Which pressure brings the density of Ti8Si5Ge3 (Cm) to 5.390 g/cm³ within 0.010 g/cm³? Runs with revTPSS in VASP answer this. The available settings are 0, 2, 4 and 8 GPa. No other settings can be run.

We start at 4 GPa. The result is 5.264 g/cm³.

So far the result is too low. We know that pressure raises the density. This points to 8 GPa, which gives 5.387 g/cm³.

That matches 5.390 g/cm³ within the tolerance, and the search is done.